The question addressed here is at which strain along [001] under uniaxial stress the mean nearest-neighbour distance of Co2PdPtSi2 (P-4m2) reaches 2.3692 Å, within 0.0009 Å, and it is answered by PBE calculations in VASP 6.6.1. Calculations are available only at 0, +1.5, +3 and +4.5 %, so the answer can be given only in terms of these settings.

Starting at 0 %, the first run returns 2.3518 Å. It is established that stretching a crystal usually moves its atoms apart. As the value found up to this point is too low, the search continued at +3 %, where the calculation gave 2.3627 Å. A straight line through the last two runs reaches the target at about +4.8 %. The nearest available setting is +4.5 %, which gives 2.3689 Å. The result is thus within the tolerance, which concludes the search after three runs.